Among 13 crystals of space group C2/m, we look for one whose net spin moment per atom is 1.71 μB, allowing 0.07 μB. Each candidate's net spin moment per atom is calculated in turn using PBEsol in VASP. For reference, the table lists the mean nearest-neighbour distance of each candidate, taken from earlier calculations.

```
candidate   mean nearest-neighbour distance (Å)
MnPb4Te3S2                                2.795
Zr2HfCrN4                                 2.173
CaZrMn4Si4                                2.425
Fe3Ni2                                    2.399
Fe6Co4NiPt                                2.438
Li2VNiS4                                  2.355
Ti3Cr2N5                                  2.047
FeNi4                                     2.452
Fe5Pt2                                    2.529
CrAuO2                                    2.003
Ti2NbMoO8                                 1.972
Co2PtIr                                   2.576
Ni7Pt                                     2.466
```

To decide which candidate to try, we rely on earlier results for crystals of space group C2/m, in which those with a larger mean nearest-neighbour distance mostly also have a larger net spin moment per atom.

Beginning with Fe6Co4NiPt, we find a net spin moment per atom of 1.93 μB. Since the result is above the target, we turn to a crystal with a smaller mean nearest-neighbour distance, namely Fe3Ni2 (2.399 Å). It gives 1.75 μB. This is the crystal we were looking for, so the search ends here after two runs.